The question addressed here is which strain along [010] under uniaxial stress gives Li3FeN2 (Ibam) a maximum atomic spin moment of 0.529 μB, to within 0.010 μB. Runs are carried out with PBEsol in VASP. Calculations can be run only at the following settings: -2.4, -1.2, 0, +1.2 and +2.4 %.

Starting at 0 % yields 0.596 μB. That is too high, but which way to go is not yet known from one run. A trial at -1.2 % gives 0.531 μB. The target is reached to within tolerance, and the search ends.